Looking through crystals of three elements for a set density

Which of 13 crystals of three elements has a density of 4.79 g/cm³, within 0.30 g/cm³? The density is calculated with PET-OMat-S in UPET, one candidate at a time.

We already know the mean atomic mass of all candidates. Here it is:

| candidate | structure | mean atomic mass (u) |
|---|---|---|
| Mn2ZnS4 | spinel | 43 |
| TaNbW2 | P4/mmm | 160 |
| ZrSnO4 | P-4m2 | 46 |
| CrBO3 | R-3c | 22 |
| GaNiCu | P3m1 | 64 |
| HoPtSb | half-Heusler | 161 |
| CdPbS2 | R3m | 96 |
| ZrTiH2 | Pmm2 | 35 |
| TiVSi2 | Cmmm | 39 |
| VNiSi | P-62m | 46 |
| VWN2 | Pmm2 | 66 |
| Ru6SiGe2 | P-6 | 87 |
| Sc3B5P8 | Pm | 27 |

For crystals of three elements, the mean atomic mass and the density tend to rise together. Earlier results show that a higher mean atomic mass mostly means a higher density. The search follows that hint. The first calculation is for TaNbW2. It yields 15.57 g/cm³. The result is too high. The next pick is Sc3B5P8, with a lower mean atomic mass of 27 u. It returns 3.01 g/cm³. The result falls short. We turn to a crystal with a higher mean atomic mass: VNiSi, at 46 u. Its result is 6.21 g/cm³. A linear estimate from the last two results points to a mean atomic mass near 38 u. The closest remaining candidate is TiVSi2, with 39 u. Its result is 4.65 g/cm³. That makes this crystal the answer. It took four runs to find it.